## A target minimum optical phonon frequency among crystals of space group P-3m1

The question is which of 10 crystals of space group P-3m1 has a minimum optical phonon frequency of 78 cm⁻¹, within 2 cm⁻¹. We calculate the minimum optical phonon frequency one candidate at a time, with PET-MAD-S 1.6 in UPET. The table below gives the bulk modulus of the candidates, as found in earlier calculations.

```
candidate	bulk modulus (GPa)
LiCu3Sn2	70.7
K2AgI3	17.2
ZrW2C3	286.9
Li2AgHF2	57.1
AlCu2Pt	150.2
TaNbN2	261.2
KAgBr2	26.2
Mg2PbSe3	58.5
TiMoN2	281.7
HfTa2N3	253.7
```

In earlier results for crystals of space group P-3m1, the bulk modulus and the minimum optical phonon frequency mostly rise together: a higher bulk modulus tends to come with a higher minimum optical phonon frequency. This informs which candidate we take.

For HfTa2N3, the first candidate, the minimum optical phonon frequency is 92 cm⁻¹.

The result exceeds the target. Next comes AlCu2Pt, with a lower bulk modulus of 150.2 GPa, and it gives 78 cm⁻¹.

That matches the target of 78 cm⁻¹, so this crystal is the one sought.